# Picking a crystal with a set entropy at 298 K from elemental crystals

Which of these 12 elemental crystals has an entropy at 298 K of 26.23 J/(K·mol of atoms), give or take 0.80 J/(K·mol of atoms)? One candidate at a time, PET-OMAD-S calculations in UPET answer that.

For each candidate, the volume per atom is available from earlier calculations:

\begin{tabular}{lrr}
\hline
candidate & structure & volume per atom (Å³) \\
\hline
Fe & fcc & 9.86 \\
Ge & diamond & 22.80 \\
Cu & P6\_3/mmc & 11.33 \\
Ir & R-3m & 14.04 \\
Ru & fcc & 13.37 \\
Ag & fcc & 16.60 \\
Ge & P4\_32\_12 & 20.24 \\
Pt & fcc & 15.00 \\
Ti & P6/mmm & 16.45 \\
Tc & hcp & 13.99 \\
Hf & hcp & 21.71 \\
Pb & hcp & 30.00 \\
\hline
\end{tabular}

For elemental crystals, earlier results suggest that a larger volume per atom usually comes with a higher entropy at 298 K, so the choice follows that trend.

I began with Hf and got an entropy at 298 K of 45.84 J/(K·mol of atoms).

Since the result is above the target, I picked Cu, with a smaller volume per atom of 11.33 Å³, and got 31.99 J/(K·mol of atoms).

Too high. Moving to a smaller volume per atom, the next candidate is Fe at 9.86 Å³, giving 25.01 J/(K·mol of atoms).

So the search ends without a match. Going by the results so far and the rule that guided the search, the crystal we want should have a volume per atom between 9.86 Å³ and 11.33 Å³, but none of the untried candidates lies in that window. The closest I got was Fe, at 25.01 J/(K·mol of atoms).